## Pressure as a control on the mean nearest-neighbour distance of AuSn8Sb (C222)

I now ask what pressure brings the mean nearest-neighbour distance of AuSn8Sb (C222) to 2.888 Å, allowing a tolerance of 0.004 Å. To find out, I carried out a series of r2SCAN calculations in the unnamed code. Calculations are available only at the following settings: 0, 2, 4 and 8 GPa.

I started the search at 8 GPa, where the value comes out as 2.853 Å. It is known that pressure usually brings the atoms closer together. With the current value too low, this points me towards 4 GPa, where the result is 2.889 Å. That is close enough to 2.888 Å, and the search is complete. By interpolation, the setting that gives exactly 2.888 Å lies near 4.11 GPa.